# Determination of the strain along [001] under uniaxial stress that sets the volume per atom of CoNi2PtSi4 (Pm)

This section determines the strain along [001] under uniaxial stress for which CoNi2PtSi4 (Pm) has a volume per atom of 12.464 Å³, with a tolerance of 0.008 Å³. The calculations were done with VASP at the PBEsol level. Permitted settings for the runs: -2, -1, 0, +1 and +2 %.

The first run, at 0 %, gives 12.505 Å³.

Given that the present value is too high and that stretching a crystal usually gives it more volume, the appropriate next setting is -2 %. It gives 12.421 Å³.

The linear estimate is -1.0 %. The next run is therefore at -1 %, and it gives 12.462 Å³.

The result is within the tolerance, so no further runs are needed. Total: three runs.